To find which of 11 crystals of three elements has an effective hole mass of 0.52 mₑ within 0.04 mₑ, candidates are calculated singly with r2SCAN+SOC in the unnamed code. Before these calculations, all structures had been relaxed with r2SCAN. Below is the band gap of each candidate, taken from earlier calculations.

| candidate | structure | band gap (eV) |
|---|---|---|
| AlIn2N3 | C2/m | 1.2 |
| Si7Ge2Sn | Cm | 0.4 |
| Sr3Hf2O7 | I4/mmm | 4.3 |
| AlGa2N3 | C2/m | 1.5 |
| Y2AlN3 | C2/m | 1.0 |
| Si7SnC8 | P3m1 | 1.2 |
| MgNb2S4 | Pnnm | 0.6 |
| Sr3Sn2O7 | I4/mmm | 3.0 |
| HfTiS4 | P-4m2 | 0.5 |
| Sr3Ti2O7 | I4/mmm | 2.3 |
| LaHS | P4/nmm | 0.4 |

Earlier data on crystals of three elements show that the effective hole mass is mostly larger where the band gap is larger. This holds for crystals of three elements and directs the search.

First, Si7SnC8 is calculated: 0.74 mₑ. This is too high, so a crystal with a smaller band gap is next: MgNb2S4, at 0.6 eV. It gives 0.53 mₑ. This is the crystal sought. The search took two runs.